The question here is the strain along [0001] under uniaxial stress at which Al3Ag2 (P-3m1) attains a density of 5.641 g/cm³, within 0.007 g/cm³, and it is answered by calculations with r2SCAN in the unnamed plane-wave code. Runs could be performed at -4.5, -3, -1.5 and 0 % and at no other settings.

Starting at -4.5 %, the value obtained is 5.738 g/cm³.

Here the value was too high, and stretching a crystal usually lowers its density. The next setting chosen on that basis was -3 %, giving 5.688 g/cm³.

On a straight line through the two latest results, the target falls at about -1.6 %, and the run at -1.5 %, the nearest available setting, gives 5.638 g/cm³.

Since this is within the tolerance of the target value, the search was complete after three runs.

For reference, the following table gathers every run described above in the sequence in which it was made.

| strain (%) | density (g/cm³) |
|---|---|
| -4.5 | 5.738 |
| -3 | 5.688 |
| -1.5 | 5.638 |